Among 9 crystals of space group P1, one with a band gap of 1.730 eV within 0.100 eV is sought. PBE calculations in VASP treat one candidate at a time. Known mean nearest-neighbour distance of the candidates, from earlier calculations:

```
candidate     mean nearest-neighbour distance (Å)
AlInAg2O4                                    2.02
HfSiGe2N4O2                                  1.77
Ti3GeAs4O2                                   2.10
Al3In5O12                                    1.98
AlGa2InSb4                                   2.71
TaNbAl2N4O2                                  1.84
Mg4ZrSi2SnN8                                 1.92
GeSnSb4Te8                                   2.87
Al10GaBN12                                   1.83
```

The candidates are crystals of space group P1. Earlier results for crystals of space group P1 indicate that a larger mean nearest-neighbour distance mostly comes with a smaller band gap, and this guides which candidate is tried. The search begins with AlInAg2O4, whose band gap comes out at 0.770 eV. Too low: the search moves to a smaller mean nearest-neighbour distance, choosing HfSiGe2N4O2 (1.77 Å). The result is 2.867 eV. Linear estimate: a mean nearest-neighbour distance of about 1.91 Å. The nearest remaining candidate, Mg4ZrSi2SnN8 (1.92 Å), gives 2.274 eV. Above target, so a larger mean nearest-neighbour distance is needed. Al3In5O12, at 1.98 Å, gives 1.706 eV. The search stops here, since this crystal meets the target. Total: four runs.